This section shows how to search a set of 12 crystals that contain tantalum for a minimum direct gap of 3.68 eV, within 0.09 eV. The minimum direct gap of each candidate is calculated in turn with optB88-vdW in SIESTA.

For every candidate the mean atomic mass is already known, as listed in the following table.

```
candidate	structure	mean atomic mass (u)
YTaBr7Cl	P1	86.5
Rb2TaNbO6	P4/mmm	54.1
TaSbO5	I4mm	54.7
LaTaO4	Cmmm	64.0
LiTaO3	Cmcm	47.2
BaNaZrTaO6	F-43m	52.8
LaTaN2O	Fmmm	72.8
Ta2Sn2Pb4O13	Imm2	77.9
Ta2O5	I4/mmm	63.1
KLiTaNbO6	C2	41.6
YTaBr7F	P1	84.8
CaHfTa2O8	P2	59.0
```

Among crystals that contain tantalum, a higher mean atomic mass has mostly gone together with a smaller minimum direct gap in earlier results. This helps us decide which candidate to try next.

The first candidate is YTaBr7F, with a calculated minimum direct gap of 1.45 eV. This is too low, so we next choose a crystal with a lower mean atomic mass: TaSbO5, whose mean atomic mass is 54.7 u. It gives 1.40 eV. Against our expectation, TaSbO5 takes us further from the target. Evidently the mean atomic mass does not determine the result on its own. Since the value is too low, the next candidate should have a lower mean atomic mass. We take KLiTaNbO6 (41.6 u) and find 3.69 eV. This crystal therefore meets the target of 3.68 eV, and the search is complete. It took three runs.